We looked for the pressure at which the volume per atom of NbWAsP3 (Cm) comes to 15.09 Å³, allowing a tolerance of 0.06 Å³. Each run used PBEsol in CP2K. Calculations are available only at the following settings: 0, 4, 8 and 16 GPa.

Starting from 0 GPa, the first result is 15.73 Å³.

The value so far is too high. Since pressure lowers the volume per atom, the next setting to try is 4 GPa, which gives 15.38 Å³.

A straight-line estimate through the last two runs lands at about 7.3 GPa. Since 8 GPa is the nearest available setting, that was run next, giving 15.06 Å³.

That is close enough to the target of 15.09 Å³, and the search ends.